For LiAgSn2 (P-3m1), we search for the pressure that gives a volume per atom of 22.92 Å³ within 0.07 Å³, calculating each setting with PBE in SIESTA 5.4.2. Keep in mind that calculations are available only at 0, 0.5, 1 and 2 GPa, so the answer has to be one of these settings.

The calculation at 0 GPa comes out at 23.63 Å³. So far the result is too high. Recall that pressure lowers the volume per atom. Following that, we try 0.5 GPa next and obtain 23.31 Å³.

A straight line through the last two runs reaches the target at about 1.11 GPa. The nearest available setting is 1 GPa, which gives 22.89 Å³. This is within the tolerance, so the search stops here.

All runs discussed so far are collected below in the order in which they were made.

```
pressure (GPa)  volume per atom (Å³)
0                              23.63
0.5                            23.31
1                              22.89
```